The aim here is to identify, among 12 crystals that contain selenium, a crystal whose effective electron mass equals 0.162 mₑ within 0.006 mₑ. Candidates are calculated one after another with TASK in GPAW 26.7.0. These calculations start from structures that had already been relaxed with PBEsol. The table below lists the band gap of each candidate, taken from earlier calculations.

| candidate | band gap (eV) |
|---|---|
| ZnBe3Cd2Te3Se3 (P31m) | 2.6 |
| Na2Se (antifluorite) | 4.6 |
| Zn4Te2SeS (Amm2) | 2.3 |
| Mg5Cd2Hg3TeSeS8 (Pm) | 1.5 |
| Be2Cd2TeSe3 (P3m1) | 2.5 |
| BeCd2SeS2 (Imm2) | 3.1 |
| Zn2TeSe (P3m1) | 1.9 |
| Zn4TeSe3 (P-43m) | 2.5 |
| Cd4TeSe2S (P3m1) | 1.4 |
| CaSe (rock salt) | 3.3 |
| MgZn2Se3 (P3m1) | 3.2 |
| Cd6SeS5 (P3m1) | 2.2 |

Earlier results for crystals that contain selenium show that those with a larger band gap mostly have a larger effective electron mass, and this guides the choice of candidates.

The search begins with CaSe, whose effective electron mass is calculated to be 0.404 mₑ. To lower the result, the search moves to a smaller band gap, selecting Cd4TeSe2S (1.4 eV). The value obtained is 0.163 mₑ. This crystal is therefore the one sought, and the search ends.